Target: a volume per atom of 9.32 Å³, within 0.70 Å³, for one of 9 crystals that contain scandium. Calculations are done one at a time with PBEsol in ABINIT 10.8.3.

Already available for all candidates is the mean atomic mass:

\begin{tabular}{lrr}
\hline
candidate & structure & mean atomic mass (u) \\
\hline
ScNiGe & P-62m & 59 \\
CsRbScTlCl6 & F-43m & 68 \\
ScBiO3 & R3c & 60 \\
Sc2BiClO4 & P4/mmm & 50 \\
ScRuGe & P-62m & 73 \\
ScAlN2 & R-3m & 25 \\
ScB2 & P6/mmm & 22 \\
Sc3Ga2InN6 & P2/m & 39 \\
Sc2GeTe4 & Cccm & 96 \\
\hline
\end{tabular}

Earlier results for crystals that contain scandium show that those with a higher mean atomic mass mostly have a larger volume per atom. This guides the choice. Starting with CsRbScTlCl6, the volume per atom comes out at 32.46 Å³. Since the value is too high, a crystal with a lower mean atomic mass is chosen next. This is ScB2, with 22 u, and it gives 9.84 Å³. Search ends at ScB2, which gives 9.84 Å³.